Among 12 crystals of space group Pmc2_1, one with a volume per atom of 11.54 Å³ (tolerance 0.20 Å³) is sought. The volume per atom is calculated candidate by candidate using LAK in VASP 6.6.1. The table below gives the known mean atomic mass of every candidate.

\begin{tabular}{lr}
\hline
candidate & mean atomic mass (u) \\
\hline
CoPdSi2 & 55.38 \\
AlSbN2 & 44.19 \\
TiPtSiGe & 85.92 \\
AuPTeI & 120.61 \\
NiIrGe2 & 99.04 \\
PdIrSi2 & 88.70 \\
GaBPN & 31.38 \\
PdPtSi2 & 89.42 \\
InAlN2 & 42.45 \\
AlBPN & 20.69 \\
NiPdSi2 & 55.32 \\
ZnSnN2 & 53.03 \\
\hline
\end{tabular}

In earlier results for crystals of space group Pmc2_1, those with a higher mean atomic mass have mostly had a larger volume per atom. This trend, which holds for crystals of space group Pmc2_1, is used to guide the choice.

1. The search starts with CoPdSi2, which gives 13.38 Å³.
2. As the result is too high, the search moves to a lower mean atomic mass, choosing AlSbN2 (44.19 u). This gives 16.79 Å³.
3. Against expectation, the value for AlSbN2 is further from the target, so the mean atomic mass is only part of the picture. As the result is too high, the search moves to a lower mean atomic mass, choosing GaBPN (31.38 u). This gives 12.10 Å³.
4. The last two results, joined by a straight line, reach the target at a mean atomic mass of approximately 29.85 u. The next candidate is therefore AlBPN (20.69 u), giving 11.68 Å³.

The search is complete after four runs, as this is the crystal sought.